**Matching a wanted band gap within crystals of space group R-3c**

We look for a crystal with a band gap of 1.1 eV, give or take 0.1 eV, among 11 crystals of space group R-3c. Each candidate is calculated in turn with LDA in SIESTA.

For each candidate, the mean nearest-neighbour distance from earlier calculations is listed here.

| candidate | mean nearest-neighbour distance (Å) |
|---|---|
| AlInSe3 | 2.5415 |
| Bi2O3 | 2.3028 |
| AlInS3 | 2.4004 |
| GaCl3 | 2.3765 |
| In2O3 | 2.1232 |
| AlInO3 | 1.9267 |
| Al5Co | 2.6463 |
| Al5Mo | 2.6925 |
| IrTe6Cl3 | 2.7122 |
| TaCuO3 | 1.9602 |
| Y2O3 | 2.2099 |

In crystals of space group R-3c, as earlier results show, the band gap mostly decreases as the mean nearest-neighbour distance becomes larger. This served as our guide in the search.

The search begins with Y2O3. Its band gap is 4.4 eV.

To bring the value down, we take IrTe6Cl3, which has a larger mean nearest-neighbour distance (2.7122 Å). This gives 0.8 eV.

The next candidate is chosen with a straight line through the last two results, which meets the target at a mean nearest-neighbour distance of about 2.6703 Å. This is closest to Al5Mo (2.6925 Å), which gives 0.0 eV.

Against expectation, Al5Mo took us further from the target. The mean nearest-neighbour distance is clearly not the only factor, so we keep searching. Since the value is too low, the next choice is AlInS3, with a smaller mean nearest-neighbour distance of 2.4004 Å. Its result is 1.2 eV.

That matches the target of 1.1 eV, and the search stops after four runs.